## Finding the pressure that gives Nb6P5C (P2/m) a chosen volume per atom

Task: find the pressure that gives Nb6P5C (P2/m) a volume per atom of 14.902 Å³, within 0.030 Å³. The answer comes from PBEsol calculations done in VASP 6.6.1. The search is limited to the settings 0, 3, 6 and 9 GPa, since runs are possible there and nowhere else.

Starting at 0 GPa, the calculation gives 15.137 Å³. The current result is too high, and pressure lowers the volume per atom. The search therefore continues with 3 GPa, which gives 14.905 Å³. At 3 GPa the 14.902 Å³ target is reached, with 14.905 Å³. That took two runs.